The question was at which pressure the lattice parameter c of ReMoP2Cl2 (P-6m2) comes to 12.478 Å, within 0.020 Å. We answered it with PBE+D3(BJ) calculations in VASP. Only the settings 0, 1, 2, 3 and 4 GPa can be computed.

At 0 GPa, the first calculation gave 12.831 Å. So far the result is too high. It is known that pressure usually shortens the lattice parameters. The search therefore moves to 2 GPa. There the value is 12.581 Å. A linear estimate from the last two runs places the target near 2.8 GPa. We used the nearest available setting, 3 GPa, and obtained 12.477 Å. This lies within the tolerance of the target value. No further runs are needed.